# Which of the crystals of three elements has the wanted volume per atom

Among 12 crystals of three elements, we look for a volume per atom of 17.3 Å³ with a tolerance of 0.8 Å³. The volume per atom of each candidate is calculated with PET-MAD-S 1.6 in UPET 0.3.1, one at a time. The mean atomic mass is known for all candidates and is given below.

```
candidate,mean atomic mass (u)
CsPbF3 (cubic perovskite),79.42
Sn5Te3Se2 (R-3m),113.43
NaZnSb (P4/nmm),70.04
SiGeO4 (P2),27.45
TlAuO2 (R-3m),108.34
MgBeSe2 (P6_3mc),47.81
Al4CuW (I4/mmm),59.22
TiAlPt2 (P4/mmm),116.25
Si3Pb3Sb8 (Pm),120.00
InAuTe2 (P3m1),141.75
GaInO3 (P6_3/mmc),46.51
K2SeS2 (Cmc2_1),44.26
```

Earlier results for crystals of three elements show that those with a higher mean atomic mass mostly have a larger volume per atom. This rule guides the choice of the next candidate. Candidate 1 is Sn5Te3Se2, with a calculated volume per atom of 30.4 Å³. To lower the result, we choose a lower mean atomic mass. The candidate GaInO3 (46.51 u) gives 11.5 Å³. From the last two results, a straight line points to a mean atomic mass near 67.05 u. NaZnSb is nearest among those left, with 70.04 u, and gives 24.1 Å³. Linear estimate from the last two results: mean atomic mass about 57.34 u. The nearest remaining candidate, Al4CuW at 59.22 u, gives 17.6 Å³. No further crystals need to be checked, because this result is within the tolerance. This crystal is the one that was looked for.